At which biaxial strain in the (110) plane does the density of Ba2Pd4As3P (P4mm) come to 6.949 g/cm³, within 0.010 g/cm³? We answer this with PET-OMat-S calculations in UPET. Runs are available at -1, 0, +1 and +2 % and at no other setting.

The first run, at -1 %, gives 7.166 g/cm³. With the value too high, the study turns to the side that the physics favours, because stretching a crystal usually lowers its density. It runs 0 % and obtains 7.098 g/cm³. From the last two runs, a linear estimate puts the target at about +2.2 %. The run at +2 %, the nearest available setting, returns 6.944 g/cm³. This is within the tolerance, so the search ends.